**Biaxial strain in the (0001) plane needed for a given density in BaAlGeH (P3m1)**

This entry records a search for the biaxial strain in the (0001) plane at which BaAlGeH (P3m1) attains a density of 4.731 g/cm³ to within 0.010 g/cm³, using PBEsol in VASP. Calculations for this entry are available only at -2, -1, 0, +1 and +2 %.

Starting at 0 %, the calculation gives 4.785 g/cm³. So far the result is too high. It is known that stretching a crystal usually lowers its density, so +2 % is the natural next step, and it gives 4.676 g/cm³. A linear estimate from the last two results puts the target near +1.0 %, so the next run is at +1 %, the closest setting available, and gives 4.730 g/cm³. The result lies within the allowed deviation from the target, so the search ends after three runs.